The aim is to determine the strain along [001] under uniaxial stress for which Fe5Co4Ni3Pt2 (P4mm) attains a density of 10.638 g/cm³, within a tolerance of 0.005 g/cm³. The calculations are carried out in VASP with PBE. Calculations are available only at the following settings: -3, -1.5, 0, +1.5 and +3 %.

Starting at +1.5 %, the value obtained is 10.614 g/cm³. So far the result is too low. It is known that stretching a crystal usually lowers its density. The search therefore moves to 0 %, which yields 10.638 g/cm³. With this result inside the tolerance, the search is complete after two runs.